Among 11 crystals that contain tin, the aim is to find a crystal with a net spin moment per atom of 0.51 μB, within 0.04 μB. The calculations use PBEsol in FLEUR and treat one candidate at a time. Before these calculations, the structures were relaxed with PBE.

Values of the density of states near the Fermi level for all candidates come from earlier calculations and are shown here.

```
candidate            DOS within 0.2 eV of the Fermi level (states/eV per atom)
NbFeSn2O6 (P4/mmm)                                                       0.304
FeSn2 (P4/mmm)                                                           0.770
CoNiSn2 (Pmm2)                                                           0.599
Sc3Mn3Sn2 (P-6m2)                                                        0.837
Zr3Mn3Sn2 (P-6m2)                                                        0.964
Ta3Mn3Sn2 (P-6m2)                                                        0.900
Ti3Mn3Sn2 (P-6m2)                                                        1.155
CoCu2Sn (P4/mmm)                                                         0.709
ZnCoNiSn (P4mm)                                                          0.558
Sr2RuSnO6 (C2/m)                                                         0.499
ScMn5Sn2C2 (I4/mmm)                                                      1.053
```

For crystals that contain tin, earlier results indicate that the density of states near the Fermi level and the net spin moment per atom tend to rise together: a higher density of states near the Fermi level mostly means a larger net spin moment per atom. The choice of candidates follows this.

The search starts with Sr2RuSnO6, which gives a net spin moment per atom of 0.20 μB.

The result is too low. Turning to a higher density of states near the Fermi level, the next candidate is CoCu2Sn (0.709 states/eV per atom), which gives 0.04 μB.

Contrary to the rule of thumb, CoCu2Sn lies further from the target, which shows that the density of states near the Fermi level alone does not decide the result. The search goes on. With the value too low, a candidate with a higher density of states near the Fermi level follows. Zr3Mn3Sn2, whose density of states near the Fermi level is 0.964 states/eV per atom, gives 1.19 μB.

According to a straight line through the last two results, a density of states near the Fermi level of about 0.813 states/eV per atom should meet the target. The closest of the remaining crystals is Sc3Mn3Sn2, with 0.837 states/eV per atom, which gives 1.05 μB.

This is above the target, and FeSn2 is chosen next for its lower density of states near the Fermi level of 0.770 states/eV per atom. It yields 0.54 μB.

This matches the target of 0.51 μB, so the search stops with this crystal.